Which of 13 crystals of space group Immm that contain tin has a maximum zone-centre phonon frequency without LO shift of 146 cm⁻¹, within 4 cm⁻¹? The maximum zone-centre phonon frequency without LO shift is calculated with PET-OMat-S in UPET, one candidate at a time. Values of volume per atom for the candidates are known from earlier calculations and are given in the following table.

```
candidate,volume per atom (Å³)
Sn3SeS2,25.903
Co2NiCuSn2,14.643
CoNi2Sn6,20.317
NiCuPd2Sn2,16.763
Si3SnO8,9.170
CuAg3Sn2,19.959
Ca2Hf2SnCl5,24.419
NiCuAg2Sn2,18.316
NiCuAu2Sn2,18.235
Ge2SnS3,21.744
InCuAu2Sn2,20.962
Sn3Se2S,26.846
SnPb2TeS2,28.985
```

Among crystals of space group Immm that contain tin, earlier results indicate that a larger volume per atom mostly goes with a lower maximum zone-centre phonon frequency without LO shift. The choice of candidates was guided by this. Starting with NiCuAg2Sn2, a maximum zone-centre phonon frequency without LO shift of 182 cm⁻¹ is obtained. The value exceeds the target. A larger volume per atom is chosen, that of CuAg3Sn2 (19.959 Å³), giving 149 cm⁻¹. CuAg3Sn2 gives 149 cm⁻¹, which is accepted.